### Picking a crystal by band gap from crystals that contain indium

I go through 11 crystals that contain indium one by one, calculating the band gap with PBEsol in ABINIT, until one is within 0.05 eV of 1.00 eV. Structure relaxation was done earlier, with PBE.

For all candidates the mean atomic mass is known beforehand, as listed here:

| candidate | mean atomic mass (u) |
|---|---|
| GaInS2 (I222) | 62 |
| InAs (zinc blende) | 95 |
| Al2In3BN6 (P31m) | 41 |
| ScInO3 (R3c) | 42 |
| In4BAsP4 (Imm2) | 67 |
| GaInBiP (Pmm2) | 106 |
| In5As2P3 (I-4m2) | 82 |
| GaInSbP (R3m) | 84 |
| AlGaIn2N4 (I-4) | 48 |
| LaInS3 (P3m1) | 70 |
| In2Ge2O7 (Fd-3m) | 44 |

My choice follows earlier results for crystals that contain indium, in which a higher mean atomic mass mostly came with a smaller band gap. For GaInBiP, the first candidate, the band gap is 0.00 eV. Too low, so next a crystal with a lower mean atomic mass: In5As2P3, at 82 u. It gives 0.00 eV. The result is too low. Next is AlGaIn2N4, with a mean atomic mass of 48 u, which is lower. It gives 0.80 eV. Since the value is too low, I pick ScInO3, whose mean atomic mass is lower at 42 u. Result: 2.63 eV. Linear estimate: a mean atomic mass of about 47 u. Among the remaining crystals In2Ge2O7 comes closest at 44 u. It gives 0.98 eV. It matches 1.00 eV within the tolerance, so this is the crystal I wanted.